The task is to find, among 15 crystals that contain aluminium, a crystal whose Debye temperature lies within 20 K of 539 K. Candidates are calculated one after the other with PBEsol in VASP 6.6.1. Values of the volume per atom for all candidates come from earlier calculations and are shown here.

```
candidate	structure	volume per atom (Å³)
GaAlN2	P3m1	10.92
SrAlSn	P6_3/mmc	27.69
Al3GaSb2AsP	Pm	25.09
AlGaIn2Sb4	P3m1	31.75
AlGa4As2P3	R3m	21.16
AlGaIn2O6	R-3	10.53
Al2GaIn2P5	R3m	22.27
AlPt	R-3m	14.67
Al4Ga2As5P	P3m1	22.41
AlGa2InO6	P-3m1	10.69
SrAlSnH	P3m1	21.52
Sc4AlN5	I4/mmm	10.71
AlGeP	P3m1	21.30
AlIn2N3	P3m1	13.77
CsAlSe2	Fd-3m	38.15
```

Since earlier results for crystals that contain aluminium show that those with a larger volume per atom mostly have a lower Debye temperature, the volume per atom of each candidate offered a guide to where its Debye temperature would lie.

AlGa4As2P3 is calculated first. Its Debye temperature is 397 K.

This is too low, so a crystal with a smaller volume per atom is next: AlPt, whose volume per atom is 14.67 Å³. It gives 304 K.

Contrary to the rule of thumb, AlPt lies further from the target, which shows that the volume per atom alone does not decide the result. The search goes on. With the value too low, a candidate with a smaller volume per atom follows. AlGaIn2O6, whose volume per atom is 10.53 Å³, gives 545 K.

The crystal therefore meets the condition, and no further candidates need to be checked.